For TaSnS4 (single layer) I looked for the biaxial strain in its plane that gives a work function of 5.611 eV, accepting a deviation of up to 0.010 eV. The calculations were done with PBE in VASP 6.6.1. Runs are available only at -1.2, 0, +1.2 and +2.4 %.

A first calculation at 0 % yields 5.541 eV.
This is below the target, but one run alone does not show the trend. The second run, at +1.2 %, gives 5.616 eV.
That is within tolerance, so I stopped there.
Exactly 5.611 eV would need about +1.12 %, interpolated between the runs.